**Tuning the band gap of GaInSeS (single layer) by biaxial strain in its plane**

At which biaxial strain in its plane does the band gap of GaInSeS (single layer) come to 2.45 eV, within 0.01 eV? Calculations with HSE06@PBE in GPAW answer this. Each crystal structure had first been relaxed with r2SCAN, and these calculations build on that. Runs are available only at the following settings: -0.75, 0, +0.75 and +1.5 %.

The first run, at 0 %, gives 2.49 eV. That is too high. One run does not show which way to go, so a second run follows at +0.75 %. It gives 2.45 eV. This is close enough to 2.45 eV, so no further runs are needed.